This brief looks for the strain along [100] under uniaxial stress at which CuAg5Sn2 (Pmm2) has a density of 9.38 g/cm³, to within 0.01 g/cm³. The calculations use PBE and are run with the unnamed code. For reference, the available settings are -3, -1.5, 0, +1.5 and +3 %, and no others.

A first run is made at 0 %. The result is 9.33 g/cm³. It is known that stretching a crystal usually lowers its density. With the current value too low, the next setting to try is −1.5 %, which yields 9.36 g/cm³.

From the last two runs, a linear estimate gives roughly −2.5 %. The next run is at −3 %, the nearest available setting, with a result of 9.38 g/cm³. This falls within the tolerance, so the search is complete.